Among 14 crystals of space group R3, one with a minimum direct gap of 1.44 eV, within 0.20 eV, was sought. Candidates were calculated one after another with TPSS in VASP. The calculations used structures relaxed beforehand with PBEsol.

For all candidates, the mean atomic mass was known beforehand:

| candidate | mean atomic mass (u) |
|---|---|
| BaTiFe2O6 | 39.29 |
| Al3GaO6 | 24.67 |
| Li2TaPO6 | 32.18 |
| MgHgGeSnO6 | 51.22 |
| Sc2AlGaS6 | 37.90 |
| Al3InO6 | 29.18 |
| TiFe2PbO6 | 46.28 |
| Si3Ge3N8 | 29.59 |
| HfFe2PbO6 | 59.34 |
| ScAl3O6 | 22.19 |
| AlGa2InS6 | 47.36 |
| Li2TaNbO6 | 38.37 |
| Na2TaNbO6 | 41.58 |
| Si3Pb3N8 | 58.42 |

Earlier data on crystals of space group R3 linked a higher mean atomic mass with a smaller minimum direct gap in most cases. This relation, limited to crystals of space group R3, directed the search.

The search began with ScAl3O6, which gave 5.43 eV. Above target, so the search moved to a higher mean atomic mass: MgHgGeSnO6 (51.22 u) gave 1.41 eV. With this result inside the tolerance, the crystal was identified and no further candidates were examined. The search used two runs.